Target for this series: a density of 8.935 g/cm³ for Hf2Ti3N5 (I4/mmm), within 0.004 g/cm³, by adjusting the strain along [100] under uniaxial stress. Calculations are done with PET-MAD-S 1.6 in UPET. Calculations could be carried out only at the following settings: 0, +0.75, +1.5 and +2.25 %.

The first run, at 0 %, gave 9.022 g/cm³. Since the value so far is too high and stretching a crystal usually lowers its density, the search continued with +1.5 %. This run gave 8.963 g/cm³. A straight line through the last two runs reaches the target at about +2.21 %. The nearest available setting, +2.25 %, gave 8.935 g/cm³. This result falls within the accepted tolerance around the target of 8.935 g/cm³. No further setting was tested.